We look for a density of states at the Fermi level of 0.741 states/eV per atom, to within 0.030 states/eV per atom, among 8 crystals that contain cobalt, calculating the candidates one by one with LDA in the unnamed code. For each candidate, the mean nearest-neighbour distance is available from previous calculations and is listed below.

| candidate | structure | mean nearest-neighbour distance (Å) |
|---|---|---|
| CoNiSi | half-Heusler | 2.27 |
| MnCoNiPt | Pmmm | 2.51 |
| FeCoNiPt | Pmmm | 2.52 |
| CoSb6Te2 | P-62m | 2.86 |
| CoNiCuPt | Pmmm | 2.53 |
| MnCoNiW | Fmmm | 2.41 |
| CoSb6Se2 | P-62m | 2.83 |
| CoSb6S2 | P-62m | 2.80 |

Within crystals that contain cobalt, earlier results show the mean nearest-neighbour distances and densities of states at the Fermi level mostly moving in opposite directions, with a larger mean nearest-neighbour distance usually meaning a lower density of states at the Fermi level. This is what guides our choice.

The first candidate is CoNiCuPt, and its density of states at the Fermi level comes out as 1.410 states/eV per atom. Too high, so we move to a larger mean nearest-neighbour distance and try CoSb6Te2 (2.86 Å). Its result is 0.627 states/eV per atom. Going by a linear estimate through the last two results, the target lies at a mean nearest-neighbour distance near 2.81 Å. Among the remaining crystals, CoSb6S2 is closest with 2.80 Å, and it gives 0.744 states/eV per atom. So this is the crystal in question, and no further candidates need to be checked.